The goal is the pressure at which NiAg2Sn (Pmmn) has a lattice parameter c of 5.11 Å, to within 0.02 Å. Each run uses PBEsol in VASP. The choice of setting is limited to 0, 5, 10 and 20 GPa.

At 10 GPa, the result is 5.01 Å.

Current value: too low. Because pressure usually shortens the lattice parameters, we move to 5 GPa. Result: 5.08 Å.

The step helped but fell short. Continuing to 0 GPa gives 5.16 Å.

No available setting works. The results for 0 GPa and 5 GPa straddle the target of 5.11 Å, yet neither is within the tolerance. We report 5 GPa, which gives 5.08 Å. A linear estimate places the target at about 3.1 GPa.